**Pt2SiGe (Pmc2_1): setting the volume per atom by share of Pt replaced by Pd**

For Pt2SiGe (Pmc2_1), the share of Pt replaced by Pd is varied until the volume per atom reaches 15.29 Å³, within 0.02 Å³. Each value comes from PBEsol in VASP. Settings available for runs: 0, 25, 50, 75 and 100 %. Intermediate values are not covered.

At 50 %, the calculation gives 15.37 Å³. Too high, but one run alone gives no direction. A second run at 0 % gives 15.56 Å³. A straight line through the last two runs reaches the target at about 71 %. The nearest available setting is 75 %, which gives 15.28 Å³. This matches the target of 15.29 Å³ within tolerance. The search stops after three runs.